Question: at what strain along [0001] under uniaxial stress does the volume per atom of Co3IrSi4 (R3) reach 12.421 Å³, within 0.009 Å³? I answered this with GFN1-xTB calculations in tblite. Only -1, 0, +1 and +2 % can be run, and nothing in between.

I began at 0 % and got 12.354 Å³. Current result: too low. Stretching a crystal usually gives it more volume, so the correction points one way, and +2 % is the next run. It gives 12.442 Å³.

The target lies between the results at 0 % and +2 %, so next is +1 %: 12.398 Å³. Neither +1 % nor +2 % gets within the tolerance, although the two are neighbours and their results enclose 12.421 Å³. Closest: +2 % (12.442 Å³). If the value varied linearly between them, the target would be reached at about +1.5 %.

Each run mentioned above is listed below, in the order it was performed.

```json
[
  {"strain (%)": 0, "volume per atom (Å³)": 12.354},
  {"strain (%)": 2, "volume per atom (Å³)": 12.442},
  {"strain (%)": 1, "volume per atom (Å³)": 12.398}
]
```